Calculations with r2SCAN in the unnamed code are used to track down the biaxial strain in the (110) plane at which the density of AlRu (CsCl type) comes to 7.95 g/cm³, allowing a margin of 0.02 g/cm³. Because runs can only be performed at -1.5, -0.75, 0, +0.75 and +1.5 %, the question comes down to choosing among these settings.

Starting at 0 %, the calculation returns 8.02 g/cm³. It is known that stretching a crystal usually lowers its density. Since the value found so far is too high, the search shifts accordingly to +1.5 %, where the result is 7.87 g/cm³. On a linear estimate, the target lies at about +0.70 %. The nearest setting that can be used is +0.75 %, and it gives 7.94 g/cm³. The result sits close enough to the target to count as a hit, and the search finishes after three runs.